The task is to find, among 13 crystals that contain germanium, one whose mean nearest-neighbour distance is 2.443 Å within 0.030 Å. Candidates are calculated one by one with SevenNet-l3i5, using SevenNet.

Each candidate's mean atomic mass is known beforehand and appears in the table below.

| candidate | structure | mean atomic mass (u) |
|---|---|---|
| CaCdGeP2 | P6_3mc | 57 |
| SiGeSn2O8 | I-4 | 39 |
| MnGe4Te3Se2 | I4mm | 89 |
| Si14GeSn | P-4m2 | 37 |
| MgZn3Ge4O12 | C2 | 35 |
| Nb2V2SiGe | P4mm | 65 |
| CdGeP2 | P-4m2 | 62 |
| ZrSi2Ge2C | Imm2 | 51 |
| GeO2 | rutile | 35 |
| Cd4SiGe3As4P4 | P1 | 70 |
| W3Si4Ge2 | C2/m | 90 |
| Si2Ge2SnC | P3m1 | 55 |
| GeAsO3 | Fm-3m | 39 |

In the search that follows, one guide is the trend seen earlier for crystals that contain germanium: where the mean atomic mass is higher, the mean nearest-neighbour distance is mostly larger as well.

1. Calculated first, Si14GeSn has a mean nearest-neighbour distance of 2.389 Å.
2. Below the target as it is, this result calls for a crystal with a higher mean atomic mass. The choice falls on SiGeSn2O8, with 39 u, which gives 1.799 Å.
3. With SiGeSn2O8, the result departs from the target rather than approaching it. This shows that the mean atomic mass is not all that matters, and the search continues. Since the value falls short of the target, the search moves to Cd4SiGe3As4P4, whose mean atomic mass of 70 u is higher. Its result is 2.422 Å.

That matches the target of 2.443 Å within the tolerance, so this is the crystal that was looked for.